We want the pressure at which CuI (zinc blende) has a shortest interatomic distance of 2.42 Å, with a tolerance of 0.01 Å. Each run is a PBEsol calculation in the unnamed code. For this question, the set of allowed settings is fixed: 0, 0.9, 2.1, 4.5, 9, 15, 22.5 and 30 GPa.

The first run, at 0 GPa, gives 2.57 Å. At this point the result is too high. It is known that pressure usually brings the atoms closer together. Applying this, the next setting is 2.1 GPa, and the run gives 2.54 Å. The linear estimate from the last two runs is about 10.50 GPa. At 9 GPa, the nearest available setting, the result is 2.46 Å. A linear estimate from the last two runs puts the target near 12.45 GPa. We use the closest available setting, 15 GPa. It gives 2.42 Å. This is within the tolerance, so the search ends.